I looked for the share of P replaced by As at which ThP (CsCl type) has a transverse speed of sound of 1.979 km/s, within 0.009 km/s. The runs used r2SCAN in the unnamed code. Keep in mind that the settings are limited to 0, 25, 50, 75 and 100 %.

At 75 %, the result was 1.891 km/s. That was below the target, and one run can't show the direction. A second run at 100 % gave 1.854 km/s. A straight line through the two latest results hits the target near 16 %. The nearest setting is 25 %, and there the result was 1.979 km/s. This lies within the tolerance of the target. The search took three runs.